Searching crystals of three elements for a wanted band gap

Here the candidates are 10 crystals of three elements, and the target is a band gap of 2.72 eV within 0.20 eV. We compute it with PBEsol in GPAW for one crystal at a time.

Before starting, it helps to collect what earlier calculations tell us about the formation energy of each candidate:

| candidate | formation energy (eV/atom) |
|---|---|
| HfW2Si6 (C222) | -0.440 |
| SiSn6O8 (F-43m) | -1.605 |
| Cs2SnBr6 (Fm-3m) | -1.430 |
| Si5Ge6Sn (C2) | 0.041 |
| K5Br2Cl3 (Immm) | -1.945 |
| InNi2Cu (Amm2) | -0.098 |
| ScNi2Ge2 (I4/mmm) | -0.641 |
| Ti6AgIr (Pm-3) | -0.294 |
| Al3GaF12 (Im-3m) | -3.270 |
| FeNi3Si4 (R3) | -0.578 |

What we know from crystals of three elements is that a higher formation energy tends to come with a smaller band gap. The choice of candidates follows from this.

We start with ScNi2Ge2 and obtain 0.00 eV. As the value falls short of the target, the next candidate is chosen with a lower formation energy. This is SiSn6O8 (-1.605 eV/atom), which yields 1.29 eV. With the value too low, the next choice is K5Br2Cl3, which has a lower formation energy of -1.945 eV/atom and gives 4.58 eV. So the search finds nothing. Taken together, the results and the search rule say the formation energy of the wanted crystal should lie between -1.945 eV/atom and -1.605 eV/atom. When we check the candidates still left, none lies in that range. For the record, the best result was 1.29 eV, for SiSn6O8.